The goal is a mean nearest-neighbour distance of 2.7368 Å for MgZn2CdTe4 (Cm), with a tolerance of 0.0009 Å. We vary the biaxial strain in the (001) plane and calculate each case with PET-OMat-S in UPET. The choice is restricted. Runs are possible at 0, +0.75, +1.5 and +2.25 %, and not at values in between.

We start at 0 %. The result is 2.7188 Å. Here the result is too low. Since stretching a crystal usually moves its atoms apart, we can tell where to look rather than guess. The next run uses +0.75 %, and it yields 2.7246 Å. A linear estimate from the last two runs puts the target at about +2.33 %. The closest setting we can use is +2.25 %, and it gives 2.7363 Å. That is close enough to 2.7368 Å, and we can stop here.